The task is to find the share of Sn replaced by C at which the volume per atom of Ge3Sn (P3m1) reaches 19.1 Å³, to within 0.5 Å³. Calculations with PBEsol in CP2K are used to answer it. For this study, calculations are possible at 0, 33.3, 50, 83.3 and 100 % and at no other setting.

At 100 % the result is 17.6 Å³. Because the first setting was at the edge of the range and its value was too low, the remaining settings all lie in one direction. 50 % follows and returns 21.7 Å³. The last two runs, joined by a straight line, point to about 82 %. The run at 83.3 %, the nearest available, gives 18.9 Å³. This is within tolerance of the target, so the search ends after three runs.